Cu3Au7 (C2): setting the strain normal to the plane by varying the biaxial strain in the (100) plane

The aim is to find the biaxial strain in the (100) plane that brings the strain normal to the plane of Cu3Au7 (C2) to 5.21 %, with a tolerance of 0.50 %. Runs were done with PBE in GPAW. The available settings are limited to -3, -1.5, +1.5 and +3 %.

A first calculation was made at +1.5 %, giving -2.24 %. The value so far is too low. Since a crystal that is stretched in a plane usually gets thinner across it, the next run uses -3 %, which gives 5.17 %. That lies within the tolerance, and no further runs were needed.